Which of 12 crystals that contain tin has a formation energy of -1.6165 eV/atom, within 0.1000 eV/atom? Candidates were calculated one after another with PBEsol in VASP 6.6.1. The table below lists the known mean atomic mass of each candidate.

| candidate | structure | mean atomic mass (u) |
|---|---|---|
| CuAgSn2 | Pmm2 | 102.21 |
| Mn3Ga2Co6Sn | P-3m1 | 64.71 |
| SrTiSnPbO6 | P4mm | 55.74 |
| Si3Ge5Sn2 | I-4m2 | 68.48 |
| CdGe2SnO7 | C2 | 44.40 |
| Ni3AgSn2Sb | Cm | 91.88 |
| Ge5SnN8 | Pm | 42.42 |
| Pd3Sn7 | Im-3m | 115.02 |
| CaSnO3 | I4/mcm | 41.36 |
| CaAlSnBO6 | R3 | 29.26 |
| Sn4Se3S | Pmmm | 92.98 |
| TaSn2SbO6 | Pmm2 | 63.61 |

In earlier results for crystals that contain tin, those with a higher mean atomic mass were mostly found to have a higher formation energy, and the candidates were selected accordingly. For Ni3AgSn2Sb, the first candidate, the calculated formation energy is -0.1540 eV/atom. Being too high, the value calls for a lower mean atomic mass. For SrTiSnPbO6, with 55.74 u, the result is -2.3629 eV/atom. From the last two results, a straight line meets the target at a mean atomic mass of roughly 67.95 u. Among those left, Si3Ge5Sn2 is nearest with 68.48 u, and its result is 0.0669 eV/atom. Following the linear estimate of about 59.65 u for the mean atomic mass, the next candidate was TaSn2SbO6 (63.61 u), which yields -1.5803 eV/atom. With this result within the tolerance, the crystal meets the target of -1.6165 eV/atom, and no further candidates were examined.